# Identification of a crystal with a prescribed formation energy among crystals of four elements

Among 9 crystals of four elements, a crystal with a formation energy of -1.6165 eV/atom within 0.0600 eV/atom is sought. The candidates are calculated one after another with PBEsol in GPAW. Each candidate's mean atomic mass, already known, is given in the table below.

| candidate | mean atomic mass (u) |
|---|---|
| Y2Pd2BiSb (R3m) | 120.23 |
| PtIrRuMo3 (Amm2) | 129.37 |
| NbVBC (R3m) | 41.67 |
| Ti3Ta2CuRu4 (P4mm) | 97.33 |
| ZrHf2Nb2N5 (Immm) | 70.41 |
| NiCu2Ru3Mo2 (C222) | 85.11 |
| TiV2WO8 (Pm) | 38.47 |
| Zn4TeSe2S (C2/m) | 72.39 |
| HfTiSiGe (Pmm2) | 81.77 |

The choice of candidates was guided by earlier results for crystals of four elements, according to which those with a higher mean atomic mass mostly show a higher formation energy. The first crystal examined is NiCu2Ru3Mo2, and its formation energy is 0.1427 eV/atom. The value is too high, and TiV2WO8, having a lower mean atomic mass of 38.47 u, is therefore examined. It gives -2.4688 eV/atom. This result is too low, so a crystal with a higher mean atomic mass is taken next: ZrHf2Nb2N5, with a mean atomic mass of 70.41 u. It gives -1.6296 eV/atom. This crystal meets the target within the tolerance and is thus the one being looked for.